Task: find the strain along [100] under uniaxial stress at which the maximum atomic spin moment of CaCoO2 (P4/mmm) reaches 1.673 μB, within 0.006 μB. Calculations use PBEsol in GPAW. Structures used here come from an earlier relaxation with PBE. Only -2, -1, 0, +1 and +2 % are available as settings for the runs.

The initial calculation is made at 0 % and returns 1.752 μB. The result lies above the target. A second run at -2 % is made to find the direction and yields 1.673 μB. That meets the target of 1.673 μB within the set tolerance, so no further runs are needed.